### Screening crystals that contain germanium for a given bulk modulus

Search over 12 crystals that contain germanium for a bulk modulus of 52.91 GPa, within 6.00 GPa. Method: MACE-MPA-0. Program: MACE. One candidate per run.

From earlier calculations, the candidates have the following values of volume per atom.

```
candidate       structure  volume per atom (Å³)
GaGe          zinc blende                  24.3
MgGeN2              P-6m2                  11.6
In2SiGeO7              Cm                  12.9
YRe2GeC              Cmcm                  16.2
Ti2Ni2SiGe         Pmn2_1                  13.7
FeGePb               Pbcm                  18.8
Si7GeC8               R3m                  10.8
Ti3GeO8              C2/m                  10.4
Co2NiPdSi3Ge           Pm                  12.9
SiGe3Sn2N8             C2                  12.6
Ge9Pb                 R3m                  25.0
Zr4Ni4Si3Ge            Pm                  15.3
```

For crystals that contain germanium, earlier results indicate that the bulk modulus is mostly lower where the volume per atom is larger. The search uses this to decide which candidate to try.

Run 1 is Zr4Ni4Si3Ge. Its bulk modulus comes out as 153.58 GPa.

The result is above the target. GaGe has a larger volume per atom (24.3 Å³) and is tried next. It gives 41.61 GPa.

Below the target. A smaller volume per atom is needed, so FeGePb comes next, with 18.8 Å³. Its result is 52.82 GPa.

This is the one that was looked for, with the target of 52.91 GPa met.